**Finding the pressure that gives HgPb2Se3 (P-3m1) the wanted volume per atom**

Goal: find the pressure that brings the volume per atom of HgPb2Se3 (P-3m1) to 28.0 Å³, give or take 0.1 Å³. Method: PBE, code: GPAW 26.7.0. The setup allows runs at 0, 1.5, 3 and 6 GPa and at nothing in between.

We start at 6 GPa and get 25.4 Å³. The value so far is too low. Since pressure lowers the volume per atom, the next setting to try is 3 GPa, which gives 26.5 Å³. Drawing a straight line through the last two points puts the target near -1.1 GPa. So we go to 0 GPa, which gives 28.0 Å³. That meets the target of 28.0 Å³ within the tolerance, so no further runs are needed.